I have 11 crystals of space group P6_222 to choose from, and I want one with a density of 4.94 g/cm³ within 0.40 g/cm³. I compute the density for one candidate at a time, with PBEsol in GPAW. Here is the mean atomic mass of every candidate, known in advance.

| candidate | mean atomic mass (u) |
|---|---|
| TaSi2 | 79 |
| TaAl2 | 78 |
| TiGe2 | 64 |
| TaAs2 | 110 |
| MoPb2 | 170 |
| CrSi2 | 36 |
| CO2 | 15 |
| SnO2 | 50 |
| TiSi2 | 35 |
| VGa2 | 63 |
| WPb2 | 199 |

For crystals of space group P6_222, the density is mostly higher where the mean atomic mass is higher, according to earlier results. This guided my choice.

The first candidate is TiGe2, with a density of 6.90 g/cm³.

Above target, so the next candidate is CrSi2, with a lower mean atomic mass of 36 u. It gives 5.14 g/cm³.

This is the crystal I was looking for, so the search ends after two runs.